CsKCl2 (R-3m): adjusting biaxial strain in the (0001) plane to reach a set mean nearest-neighbour distance

Goal: a mean nearest-neighbour distance of 3.2580 Å (within 0.0010 Å) for CsKCl2 (R-3m), reached by changing the biaxial strain in the (0001) plane. Calculations were done with SevenNet-0+D3(BJ) in SevenNet. Only the settings -0.5, 0, +0.5 and +1 % were available for the runs.

The first run, at 0 %, gave 3.2540 Å. Because stretching a crystal usually moves its atoms apart and the last result was too low, the next setting followed directly: +1 %. Its run gave 3.2664 Å. Following a straight line through the last two points, the target should be reached near +0.32 %. We used +0.5 %, the nearest available setting, and obtained 3.2603 Å. No setting met the target. 0 % and +0.5 % are neighbours among the available settings and their results bracket 3.2580 Å, but neither was within the tolerance. The closest was +0.5 %, with 3.2603 Å. A straight line between the two results reaches the target at about +0.32 %.